Using LDA in CP2K 2026.2, we look for the strain along [111] under uniaxial stress that brings the volume per atom of Si (diamond) to 19.782 Å³, within 0.020 Å³. We're limited here, because the only settings available for a run are -0.8, 0, +0.8 and +1.6 %.

Beginning at 0 %, the result is 19.568 Å³. The value so far is too low, and since stretching a crystal usually gives it more volume, the next setting to try is +0.8 %, which gives 19.670 Å³. Following a straight line through the last two results lands us near +1.68 %. Running at the closest setting, +1.6 %, we get 19.772 Å³. That is within the tolerance of the target, so the search stops here.